### Picking one of the crystals of space group Cm by its mean nearest-neighbour distance

The task is to find, among 16 crystals of space group Cm, a crystal whose mean nearest-neighbour distance is 2.16 Å to within 0.04 Å. Each candidate is calculated in turn with PET-MAD-S 1.6+D3(BJ), using UPET 0.3.1.

The mean atomic mass of every candidate is known in advance and is given in the following table.

| candidate | mean atomic mass (u) |
|---|---|
| AlIn3Se4 | 85.92 |
| BiSb3Te4S2 | 114.88 |
| AlGa2Tl3Se3S3 | 92.72 |
| AlGa2In3N6 | 49.58 |
| Al3AsP2 | 36.30 |
| Y3Sc2GaN6 | 42.53 |
| In2Sb2Te3Se3 | 109.29 |
| AlGa2InP4 | 50.64 |
| Cd5Se2S3 | 81.62 |
| Mg3CdSe2S2 | 50.92 |
| Al2GaB3P6 | 28.50 |
| ScSbTe2Se | 100.18 |
| Sc2GaB3N6 | 23.01 |
| WSeS | 98.29 |
| MgZnO2 | 30.42 |
| AlGa2BP4 | 37.64 |

We can guide the search with a trend seen in earlier results for crystals of space group Cm: where the mean atomic mass is higher, the mean nearest-neighbour distance is mostly larger as well.

The calculation for Mg3CdSe2S2, our first candidate, yields 2.48 Å. Too high. A crystal with a lower mean atomic mass should bring us closer, so we try Sc2GaB3N6 with 23.01 u, which gives 1.63 Å. A straight line through the last two results puts the target at a mean atomic mass of about 40.41 u. Of the candidates left, Y3Sc2GaN6 is closest, at 42.53 u. It gives 2.15 Å. This matches the target of 2.16 Å, so the search stops after three runs.